At which strain along [001] under uniaxial stress does the density of FeSe2 (Pnnm) reach 7.185 g/cm³, within 0.009 g/cm³? We answer this with MACE-MPA-0 calculations in MACE 0.3.16. We can only run the calculation at -1.5, 0, +1.5 and +3 %. No other settings are available.

The first run, at -1.5 %, gives 7.307 g/cm³. So far the result is too high. Because stretching a crystal usually lowers its density, the next setting is +1.5 %. It gives 7.188 g/cm³. The result lies within the tolerance of the target value. We stop.